## Finding the biaxial strain in the (0001) plane that gives InSe (R3m) a set density

Search over biaxial strain in the (0001) plane for InSe (R3m): the density should come to 5.59 g/cm³ within 0.01 g/cm³. Calculations: r2SCAN+D3(BJ), VASP. Runs are limited to -3, -2, -1 and 0 %.

At 0 % the calculation gives 5.44 g/cm³. So far the result is too low. Because stretching a crystal usually lowers its density, the search moves to −1 %. The result there is 5.51 g/cm³. The last two points put the target near −2.1 % on a straight line. Run at −2 %, the nearest available, gives 5.59 g/cm³. This meets the target within the tolerance, and no further runs are needed.